Calculations with PET-OMat-S in UPET 0.3.1 were used to establish at which biaxial strain in the (001) plane the strain normal to the plane of ZnCdCu4Sn2S8 (C2) comes to −0.8 %, with a tolerance of 0.2 %. No settings other than -2, -1, +1 and +2 % are accessible in the calculations.

An initial calculation at −1 % resulted in 0.9 %. As the result is too high and a crystal that is stretched in a plane usually gets thinner across it, the search was moved accordingly. With +2 %, −1.6 % was obtained. Joining the last two results by a straight line puts the target at roughly +1.0 %. At +1 %, the nearest available setting, the result was −0.8 %. The required value of −0.8 % is reproduced within the tolerance. No further settings were tried.